## Finding a target elastic constant C11 among crystals of space group I-4m2 that contain phosphorus

Our goal is an elastic constant C11 of 140 GPa, within 1 GPa, among 11 crystals of space group I-4m2 that contain phosphorus. We compute the elastic constant C11 of one candidate after another with PET-OMAD-S in UPET. The next table collects the formation energy for each candidate, as found in earlier calculations.

\begin{tabular}{lr}
\hline
candidate & formation energy (eV/atom) \\
\hline
Al2SbP2N & -0.22 \\
Al3Sb2P & -0.22 \\
AlGa2AsP2 & -0.42 \\
Al2GaAs2P & -0.43 \\
Ga3AsP2 & -0.37 \\
Al3AsP2 & -0.52 \\
GaIn2AsP2 & -0.24 \\
AlIn2As2P & -0.27 \\
In3AsP2 & -0.20 \\
AlIn2P3 & -0.31 \\
Al2InAs2P & -0.37 \\
\hline
\end{tabular}

Earlier results on crystals of space group I-4m2 that contain phosphorus point to a trend: where the formation energy is higher, the elastic constant C11 is mostly lower. This trend guides the choice.

For AlIn2P3, our first candidate, the elastic constant C11 is 124 GPa. The result falls short, so we pick Al2GaAs2P, whose formation energy is lower at -0.43 eV/atom. We obtain 130 GPa. Since the value lies below the target, we move to a lower formation energy and take Al3AsP2, at -0.52 eV/atom. It yields 140 GPa. This is the crystal we are looking for, so the search stops here.